This workflow searches for the pressure that brings the lattice parameter a of SrGeO3 (cubic perovskite) to 3.75 Å (tolerance 0.01 Å). Each run is an r2SCAN calculation in GPAW. The permitted settings are fixed at 0, 5, 10 and 15 GPa, and no other values can be requested.

Starting at 0 GPa gives a value of 3.81 Å. At this point the result is too high. It is known that pressure usually shortens the lattice parameters, so the search moves to 10 GPa, obtaining 3.75 Å. This meets the target of 3.75 Å within the tolerance, which concludes the search.